Which of 11 crystals of space group P-6m2 has a maximum zone-centre phonon frequency without LO shift of 315 cm⁻¹, within 20 cm⁻¹? To answer this, the candidates are calculated one at a time with PET-OMat-S in UPET 0.3.1. Below, the volume per atom of each candidate is given. All values stem from earlier calculations.

| candidate | volume per atom (Å³) |
|---|---|
| ZrTa4N5 | 11.2 |
| CaY2SnS6 | 26.0 |
| Y2MgSiS6 | 23.0 |
| TiMo2N3 | 10.0 |
| YAlN2 | 14.2 |
| Rb2HfCdTe4 | 42.7 |
| K3In3Bi2 | 39.5 |
| Li6CS | 12.3 |
| Zr2NCl | 15.4 |
| Ca2BiBr | 34.5 |
| MnGa2GeO6 | 11.5 |

Earlier results for crystals of space group P-6m2 show that those with a larger volume per atom mostly have a lower maximum zone-centre phonon frequency without LO shift. This guides the choice. K3In3Bi2 is the first candidate. Its maximum zone-centre phonon frequency without LO shift is 148 cm⁻¹. This is too low. So the next candidate should have a smaller volume per atom. It is Y2MgSiS6, with a volume per atom of 23.0 Å³. It gives 470 cm⁻¹. By a linear estimate, the target needs a volume per atom of about 30.9 Å³. Among the remaining crystals, Ca2BiBr is closest (34.5 Å³). It gives 224 cm⁻¹. The value is too low. So the search moves to a smaller volume per atom. The next candidate is CaY2SnS6 (26.0 Å³), which gives 349 cm⁻¹. The search ended without a match. From the results so far and the search rule, the wanted crystal should have a volume per atom between 26.0 Å³ and 34.5 Å³. None of the untried candidates lies in that range. The closest result was that of CaY2SnS6, with 349 cm⁻¹.